**Which of the crystals that contain potassium has the wanted minimum direct gap?**

The goal is a minimum direct gap of 4.1 eV, within 0.2 eV. There are 13 crystals that contain potassium to choose from, and each is calculated with HSEsol in VASP only when needed. Before these calculations, the structures had been relaxed with another method, PBE. Known in advance is the mean atomic mass of each candidate, as listed here:

```
candidate   structure  mean atomic mass (u)
K4Br3Cl         Pm-3m                 53.94
KZrCuS3          Cmcm                 48.34
KScTi2O6         Amm2                 27.58
RbKLa2Te4        C2/m                114.10
K2GeO3           C2/c                 33.14
KBa4Sb3O       I4/mcm                107.74
K2Au2GeSe4       Fddd                 95.63
K2NiF6          Fm-3m                 27.88
K2CdSiSe4         I-4                 66.82
K2Ag2GeSe4       Fddd                 75.83
KI          CsCl type                 83.00
KLaTaInO6        P4mm                 56.98
K2CO3            C2/c                 23.03
```

Among crystals that contain potassium, earlier results show that a higher mean atomic mass mostly goes with a smaller minimum direct gap. We use this to choose the next candidate.

We start with KScTi2O6. Its minimum direct gap comes out as 4.7 eV. With the value above the target, K2GeO3 is chosen for its higher mean atomic mass of 33.14 u. It yields 4.1 eV. That is within the tolerance, so this crystal is the answer, found after two runs.